## The mean nearest-neighbour distance of Y3ReB7 (Cmcm) as a function of biaxial strain in the (001) plane

At what biaxial strain in the (001) plane is the mean nearest-neighbour distance of Y3ReB7 (Cmcm) equal to 2.056 Å, within 0.001 Å? We settle this with PBEsol calculations in VASP 6.6.1. In this set of calculations, runs are possible at -2.4, -1.6, -0.8 and 0 % and nowhere in between.

At 0 %, the first result is 2.074 Å. The current value is too high. From physics, stretching a crystal usually moves its atoms apart, so the search moves on to −0.8 %. The result is 2.070 Å. Still short of the target, so we push on to −2.4 %, which gives 2.056 Å. That is within the tolerance, so the search ends here after three runs.